We search 9 crystals that contain oxygen for one whose density equals 8.2 g/cm³ within 0.2 g/cm³. Each candidate in turn gets a calculation with PET-MAD-S 1.6 in UPET.

We start from the mean atomic mass of each candidate, which the table gives:

```
candidate   structure  mean atomic mass (u)
KPH2SO3            Cm                  19.0
Mg3Ti2O7       Cmc2_1                  23.4
GeO2           C222_1                  34.9
KSrCO3F         P-6m2                  29.4
ZrTiO4         I4_1/a                  33.8
MgCdPb2O6          R3                  64.7
AlHO2          Pmn2_1                  15.0
SrTaNb2O6        Amm2                  55.0
Ba3ZrTi2O9       Cmm2                  49.5
```

The choice follows a trend from earlier results for crystals that contain oxygen: those with a higher mean atomic mass mostly have a higher density. The first candidate, ZrTiO4, gives 5.2 g/cm³. A higher mean atomic mass should raise the value, so we try SrTaNb2O6 (55.0 u) and find 7.2 g/cm³. The result lies below the target. We therefore turn to MgCdPb2O6, whose mean atomic mass of 64.7 u is higher, and obtain 8.2 g/cm³. So the search ends here, with the crystal it looks for.